## Finding the pressure at which ZrTiSi2 (Pmmn) has a desired mean nearest-neighbour distance

This study addressed the pressure required for a mean nearest-neighbour distance of 2.5648 Å in ZrTiSi2 (Pmmn), within 0.0030 Å. The mean nearest-neighbour distance was calculated with PBEsol using GPAW 26.7.0. Only the settings 0, 4, 8 and 12 GPa were available for the calculations.

The starting point was 0 GPa, with a result of 2.6066 Å.
Because pressure usually brings the atoms closer together and the last result was too high, the search proceeded to 4 GPa. This run gave 2.5878 Å.
Drawing a straight line through the last two points gave an estimate of about 8.9 GPa. The nearest available setting was 8 GPa, which gave 2.5713 Å.
Continuing in the same direction beyond the last setting, a run at 12 GPa gave 2.5570 Å.
No available setting met the target. The target of 2.5648 Å lay between the results for 8 GPa and 12 GPa, which are neighbouring settings, but neither result fell within the tolerance. The closest was 8 GPa, with 2.5713 Å. Linear interpolation between the two results placed the target at about 9.8 GPa.